Calculations with PBE, performed in SIESTA 5.4.2, are used to locate the strain along [010] under uniaxial stress at which B8PN7 (Pm) has a minimum direct gap of 0.394 eV, within 0.020 eV. The geometries were not optimised in these calculations but taken from an earlier relaxation with PBEsol. Calculations are available only at the following settings: -0.8, 0, +0.8 and +1.6 %.

The first run, at +0.8 %, gives 0.631 eV.

The result is too high. To learn which way the value moves, a second calculation is made at 0 %, which returns 0.516 eV.

A straight line through the previous two results meets the target at approximately -0.85 %. Running at the nearest available setting, -0.8 %, gives 0.383 eV.

With this result inside the tolerance, the search is complete after three runs.

The runs described above are gathered here in a single table, arranged in the order of their execution.

```
strain (%),minimum direct gap (eV)
0.8,0.631
0,0.516
-0.8,0.383
```